**Which of the crystals of three elements has the wanted minimum direct gap**

Which of these 14 crystals of three elements has a minimum direct gap of 10.549 eV, within 0.200 eV? To find out, we calculate the minimum direct gap candidate by candidate, with HISS in the unnamed plane-wave code. All structures had first been relaxed with r2SCAN, and the calculations were then done on those structures. We already know the mean atomic mass of each crystal, and the table gives these values.

| candidate | structure | mean atomic mass (u) |
|---|---|---|
| BaTiO3 | R3m | 47 |
| GeBi2Te4 | I-4m2 | 143 |
| LaAlO3 | R-3c | 43 |
| Sc2GeTe4 | I-4m2 | 96 |
| MgSn2O3 | P3m1 | 52 |
| NaIO3 | P6_3 | 40 |
| BaTiO3 | Amm2 | 47 |
| SiGe2C3 | P3m1 | 35 |
| Ga2AsP | Cm | 61 |
| KIO3 | P6_3 | 43 |
| ZrHf3O8 | Amm2 | 63 |
| MgCd2O3 | P3m1 | 50 |
| Li2GeF6 | P321 | 22 |
| MgZn2O3 | P3m1 | 34 |

Earlier results for crystals of three elements show that those with a higher mean atomic mass mostly have a smaller minimum direct gap. We use this to guide the choice of candidates. We start the search with MgCd2O3 and obtain 1.815 eV. This is too low, so we turn to a crystal with a lower mean atomic mass: Li2GeF6, whose mean atomic mass is 22 u. It gives 10.429 eV. With this, the target of 10.549 eV is met, and the search among the crystals ends.